To find which of 14 films that contain nitrogen reaches an ionisation energy of 4.95 eV within 0.10 eV, we ran PBEsol calculations in VASP 6.6.1, one candidate at a time. Each candidate's band gap had been calculated earlier. These values are given below.

```
candidate        crystal structure    film  band gap (eV)
In4AsP2N(11-20)                R3m   8.1 Å           0.77
RbC2N3(100)                   Pbcm   8.6 Å           4.50
KCSN(010)                     Pbcm  13.1 Å           4.07
NaNO2(100)                    Imm2   3.5 Å           2.80
GaN(110)               zinc blende   4.8 Å           1.29
YScInN3(11-20)                P3m1   6.6 Å           0.90
Ti2N2O(110)                 Cmc2_1  15.4 Å           2.10
Sc2Al2InN5(100)               C2/m  13.2 Å           0.39
ScAl3N4(11-20)                P3m1   4.8 Å           1.93
ScAlN2(110)                 P4/mmm   4.3 Å           1.07
Li2ZrN2(10-11)               P-3m1   7.5 Å           0.97
CdSiN2(11-20)                  R3m   9.4 Å           0.38
In2AsN(11-20)                 P3m1   3.9 Å           1.38
AlGaInN3(11-20)               P3m1   6.5 Å           1.17
```

Earlier results for films that contain nitrogen showed that those with a larger band gap mostly have a higher ionisation energy. This guided the choice of candidates.

For ScAlN2(110), the first candidate, the result was 3.53 eV. This was too low, so a crystal with a larger band gap came next: NaNO2(100), whose band gap is 2.80 eV. It gave 5.80 eV. A linear estimate gave about 2.15 eV for the band gap. The closest candidate left was Ti2N2O(110), with 2.10 eV, and it came out at 4.69 eV. No crystal was found. The rule used for the search, together with the results up to that point, placed the required band gap between 2.10 eV and 2.80 eV. None of the remaining candidates had a value there. Of the crystals computed, Ti2N2O(110) came closest, with 4.69 eV.